The goal is a minimum direct gap of 2.31 eV, within 0.09 eV, among 10 crystals of space group P6_3mc. We calculate candidates one by one with PBE in Quantum ESPRESSO. The known mean atomic mass of every candidate appears in the following table.

| candidate | mean atomic mass (u) |
|---|---|
| AlBiO4 | 50.0 |
| GaPb3PO7 | 69.5 |
| AlNO4 | 17.5 |
| AlGa2As3 | 65.2 |
| AlGa2N3 | 34.7 |
| CdHOF | 37.1 |
| ZnHgS2 | 82.5 |
| Mg6SiO8 | 20.1 |
| SiSnC2 | 42.7 |
| MgHgSe2 | 95.7 |

The choice of candidates follows earlier results for crystals of space group P6_3mc, in which those with a higher mean atomic mass mostly show a smaller minimum direct gap.

Our first calculation, for AlBiO4, yields 0.59 eV. Too low, so we pick AlNO4, with a lower mean atomic mass of 17.5 u, and get 4.30 eV. Fitting a straight line to the last two results gives about 34.9 u for the mean atomic mass. The closest candidate left is AlGa2N3 (34.7 u), which yields 2.36 eV. This crystal matches the target of 2.31 eV, and the search ends.